Calculations with PBEsol, run in VASP, were used to find the biaxial strain in the (010) plane that brings the mean nearest-neighbour distance of MgSiN2 (Pna2_1) to 1.8400 Å, allowing a deviation of 0.0007 Å. For this question the available runs cover 0, +1, +2 and +3 % only.

The search begins at 0 %, where the result is 1.8269 Å. Given that stretching a crystal usually moves its atoms apart, a result that is too low calls for a move toward +2 %. The run there gives 1.8359 Å. Taking a straight line through the previous two runs, the target falls at about +2.9 %, and the closest setting that can be used, +3 %, produces 1.8402 Å. This meets the target of 1.8400 Å within the tolerance, and the search is complete.